At which biaxial strain in the (100) plane does the density of W2Si3Ge (Amm2) come to 11.12 g/cm³, within 0.05 g/cm³? Calculations with PBEsol in VASP 6.6.1 are used to answer this. Runs can be performed at -3, -1.5, 0, +1.5 and +3 %, and at no other setting.

Run 1 is made at +3 % and gives 10.05 g/cm³. It is known that stretching a crystal usually lowers its density. As the value was too low, the search moved to +1.5 %, and the result was 10.30 g/cm³. From a straight line through the two latest runs, the target lies at about -3.4 %. The nearest setting available is -3 %. It gives 11.09 g/cm³. The result agrees with the target of 11.12 g/cm³ within the tolerance, so no further runs were made.